At which biaxial strain in the (0001) plane does the minimum optical phonon frequency of GeSeS (P3m1) reach 111 cm⁻¹, within 2 cm⁻¹? PBE+D3 calculations in CP2K 2026.2 answer this. Runs are possible at -2.4, -1.6, -0.8 and 0 %, and at no other setting.

The search begins at 0 %, which gives 146 cm⁻¹.

The run at the extreme setting returns a value above the target. This leaves settings on one side only, and the next candidate there is -0.8 %. It yields 127 cm⁻¹.

Through the last two results, a straight line hits the target near -1.47 %. At -1.6 %, the nearest setting we can use, we get 111 cm⁻¹.

This matches the target 111 cm⁻¹ within the tolerance, so no further run is needed. The search uses three runs.